**Looking through crystals of space group P4_2/mnm that contain oxygen for a target lattice parameter a**

The goal here is to find, among 9 crystals of space group P4_2/mnm that contain oxygen, a crystal with a lattice parameter a of 4.86 Å, within 0.01 Å. Each candidate is calculated separately with PBEsol in Quantum ESPRESSO. The following table shows the known mean atomic mass of each candidate.

| candidate | mean atomic mass (u) |
|---|---|
| TiO2 | 27 |
| MgBi2O6 | 60 |
| CaTa2O6 | 55 |
| TaO2 | 71 |
| VO2 | 28 |
| Nb2MnO6 | 37 |
| LiO | 11 |
| Ta2PdO6 | 63 |
| NbO2 | 42 |

Earlier results for crystals of space group P4_2/mnm that contain oxygen show that those with a higher mean atomic mass mostly have a larger lattice parameter a. We use this to guide the choice of the next candidate. First, we calculate Nb2MnO6. The result is 4.74 Å. Too low. The next choice is CaTa2O6, with a higher mean atomic mass of 55 u, and it yields 4.86 Å. With a result this close to 4.86 Å, this crystal is the answer, found after two runs.